A screen of crystals of space group R-3 by band gap

Out of 12 crystals of space group R-3, which one has a band gap of 3.4 eV (within 0.2 eV)? To find out, we calculated the band gap for the candidates one after the other, using WC in Quantum ESPRESSO. We did not relax the structures in this step. They had already been relaxed with PBE. To guide the search, the table shows the known mean atomic mass of each candidate.

```
candidate  mean atomic mass (u)
ScNbS3                    46.81
LiNbO3                    29.57
MnCoO3                    32.37
RbAsF6                    34.30
MgTiO3                    24.03
Li8HfO6                   22.00
MoTe3O12                  41.92
ScNbSe3                   74.96
ScNbTe3                  104.13
La2CrFeO6                 48.17
La3LuO6                   68.77
Ba2LaRuO6                 61.06
```

Our choice was guided by earlier results for crystals of space group R-3, where those with a higher mean atomic mass mostly have a smaller band gap. The first candidate is La2CrFeO6, and its band gap comes out as 0.0 eV. Since this is too low, the next candidate should have a lower mean atomic mass. We chose Li8HfO6 (22.00 u) and got 5.4 eV. From a straight line through the last two results, the target lies at a mean atomic mass of about 31.69 u. The nearest candidate left is MnCoO3, with 32.37 u, giving 0.0 eV. The linear estimate from the last two results is a mean atomic mass of about 25.84 u. We chose MgTiO3, the nearest of those left at 24.03 u, and got 3.5 eV. That is close enough, so this is the one.